Searching crystals that contain potassium for a target electronic permittivity

Among 12 crystals that contain potassium, one with an electronic permittivity of 2.16 is sought. The tolerance is 0.09. Candidates are calculated one after the other with PBEsol in Quantum ESPRESSO. Earlier calculations supply the band gap. The table gives it for every candidate.

| candidate | structure | band gap (eV) |
|---|---|---|
| KAg2PS4 | I-42m | 1.2 |
| K3ZnH5 | I4/mcm | 3.5 |
| KAgBr2 | P4/mmm | 0.9 |
| KClF4 | I4/mcm | 3.5 |
| CsKHfF6 | P3m1 | 7.2 |
| KO | P-62m | 2.3 |
| CsKIBr | P4mm | 3.9 |
| KAgBr2 | P-3m1 | 2.1 |
| KBrO3 | P2_1/m | 4.2 |
| KNO2 | Cm | 2.4 |
| RbKCd2F6 | Fm-3m | 2.9 |
| KNaSe | Pnma | 2.1 |

Earlier results cover crystals that contain potassium. In them, a lower electronic permittivity usually accompanies a larger band gap. That trend guides which candidate comes next. The search starts with KClF4. The result is 2.29. The result is above the target. So a crystal with a larger band gap comes next: CsKIBr, at 3.9 eV. It yields 2.73. The value for CsKIBr lies further off than before. Other things besides the band gap matter. The search proceeds. With the value too high, the next candidate is KBrO3, with a larger band gap (4.2 eV). It yields 2.60. Too high. The next pick is CsKHfF6, whose band gap is larger, at 7.2 eV. The result is 2.23. This crystal is the one sought. The search ends.